The aim is to find the share of O replaced by H at which CaCu2O3 (Pmmn) has a lattice parameter c of 3.5435 Å, within 0.0050 Å. The runs were made with HSE06 in the unnamed plane-wave code. For this question the available settings are 0, 4.17, 8.33 and 16.67 %. No other values can be computed.

A first run is made at 4.17 %. It gives 3.5640 Å.

With the result too high and only one point so far, a second run at 8.33 % is needed. It yields 3.5442 Å. Since this falls within the tolerance, the search is complete after two runs.